# Which biaxial strain in the (010) plane brings the density of Ga2In3As2P3 (Imm2) to a set value?

You vary the biaxial strain in the (010) plane for Ga2In3As2P3 (Imm2) until its density comes to 5.17 g/cm³ within 0.01 g/cm³. The calculations run in the unnamed plane-wave code with LDA. For this task, you pick your runs from -1.5, -0.75, 0, +0.75 and +1.5 % and from nothing else.

The search begins at -1.5 %, which gives 5.22 g/cm³. So far the result is too high. We know that stretching a crystal usually lowers its density. This tells us which side to search, and the next run uses -0.75 %, which gives 5.17 g/cm³. The value is within the tolerance, and the search ends after two runs.